Maximum zone-centre phonon frequency without LO shift of ZnHgS2 (P3m1) as a function of strain along [0001] under uniaxial stress, and where it meets the target

The task was to find, by calculation with PBE in GPAW, the strain along [0001] under uniaxial stress at which ZnHgS2 (P3m1) has a maximum zone-centre phonon frequency without LO shift of 301.5 cm⁻¹ within 0.7 cm⁻¹. I should say that runs are possible at -1.6, -0.8, 0, +0.8 and +1.6 % and at nothing in between.

I started at 0 %, which gave 308.6 cm⁻¹. This is above the target, but a single run doesn't show which way to move. A second run at +0.8 % gave 305.1 cm⁻¹. A linear estimate from the last two runs gives about +1.62 %. The next run was therefore at +1.6 %, the nearest available setting, with a result of 301.6 cm⁻¹. That meets the target within the tolerance, so there was no need to go further. In all, the search used three runs.